### The biaxial strain in the (001) plane that gives HfGeO4 (Cmmm) a chosen mean nearest-neighbour distance

The mean nearest-neighbour distance of HfGeO4 (Cmmm) should come to 1.959 Å, within 0.002 Å. The biaxial strain in the (001) plane that achieves this is sought with vdW-DF-cx in VASP 6.6.1. Runs are possible only at 0, +1, +2 and +3 %.

Run one: 0 %, giving 1.939 Å. The value so far is too low. Since stretching a crystal usually moves its atoms apart, the next setting is +1 %. It gives 1.949 Å. From the last two runs, a linear estimate gives roughly +2.0 %. +2 % is the nearest setting on offer, and it yields 1.960 Å. Close enough to 1.959 Å. The search stops after three runs.

Listed here in chronological order are all the runs just described.

<table>
<tr><th>strain (%)</th><th>mean nearest-neighbour distance (Å)</th></tr>
<tr><td>0</td><td>1.939</td></tr>
<tr><td>1</td><td>1.949</td></tr>
<tr><td>2</td><td>1.960</td></tr>
</table>